### Finding a crystal with a set elastic constant C33 among crystals of space group P-4m2 that contain phosphorus

The question is which of 11 crystals of space group P-4m2 that contain phosphorus reaches an elastic constant C33 of 210 GPa, within 6 GPa. We answer it by calculating one candidate after the other with LDA in SIESTA.

Below is the volume per atom of each candidate, taken from earlier calculations.

```
candidate   volume per atom (Å³)
In2AsP                     26.45
LiIn3P2Te2                 27.81
In3CuP2Te2                 26.97
AlBP2                      15.60
Ga2AsP                     21.18
GaBP2                      15.34
B2AsP                      12.51
GaInP2                     22.44
InBP2                      17.36
Al2AsP                     21.32
In3AuP2Te2                 28.45
```

We let earlier results for crystals of space group P-4m2 that contain phosphorus guide the choice. In those, a larger volume per atom mostly came with a lower elastic constant C33.

The first candidate is In3CuP2Te2, and its elastic constant C33 comes out as 86 GPa. Too low, then, and so the next candidate should have a smaller volume per atom. We take InBP2 (17.36 Å³) and find 208 GPa. This is the crystal we were looking for, and the search ends here after two runs.